Finding a target mean nearest-neighbour distance among crystals of three elements

The question here was which of the 17 crystals of three elements reaches a mean nearest-neighbour distance of 2.657 Å to within 0.030 Å. I used r2SCAN+rVV10 in the unnamed plane-wave code and calculated the candidates one after the other.

The table below lists the mean atomic mass of each candidate, which was already known.

```json
[
  {"candidate": "ZrCo6Ge6 (P6/mmm)", "mean atomic mass (u)": 67.74},
  {"candidate": "NbMoTe4 (Cm)", "mean atomic mass (u)": 116.54},
  {"candidate": "Sc4InN5 (Immm)", "mean atomic mass (u)": 36.47},
  {"candidate": "AlPbTe3 (P-31m)", "mean atomic mass (u)": 123.40},
  {"candidate": "Ga3SeS2 (C2/m)", "mean atomic mass (u)": 58.71},
  {"candidate": "Hf3SnSe8 (P-3m1)", "mean atomic mass (u)": 107.16},
  {"candidate": "IrRuO4 (I4_1md)", "mean atomic mass (u)": 59.55},
  {"candidate": "LiIr2Si (Heusler)", "mean atomic mass (u)": 104.87},
  {"candidate": "SrBi2O6 (P-31m)", "mean atomic mass (u)": 66.84},
  {"candidate": "ScTaO4 (Pc)", "mean atomic mass (u)": 48.32},
  {"candidate": "TiNi6Si4 (P-6m2)", "mean atomic mass (u)": 46.58},
  {"candidate": "Zn5CdS6 (P3m1)", "mean atomic mass (u)": 52.64},
  {"candidate": "SrCu2O2 (I4_1/amd)", "mean atomic mass (u)": 49.34},
  {"candidate": "LaAgO2 (R-3m)", "mean atomic mass (u)": 69.69},
  {"candidate": "MgPbO3 (R3c)", "mean atomic mass (u)": 55.90},
  {"candidate": "CoNi3Si4 (R3)", "mean atomic mass (u)": 43.42},
  {"candidate": "AlIn2N3 (P3m1)", "mean atomic mass (u)": 49.77}
]
```

Since earlier results for crystals of three elements show that a higher mean atomic mass mostly means a larger mean nearest-neighbour distance, I used the mean atomic mass to decide where to look next.

1. For LaAgO2, the first candidate, I got a mean nearest-neighbour distance of 2.131 Å.
2. The value was too low. I therefore picked AlPbTe3, with a higher mean atomic mass of 123.40 u, and got 2.832 Å.
3. Using the last two results for a linear estimate, I expected the target at a mean atomic mass of about 109.99 u. Among the remaining crystals, Hf3SnSe8 with 107.16 u was the nearest, and its result was 2.678 Å.

I found that Hf3SnSe8 reaches 2.678 Å, which meets the target, so the search ended here after three runs.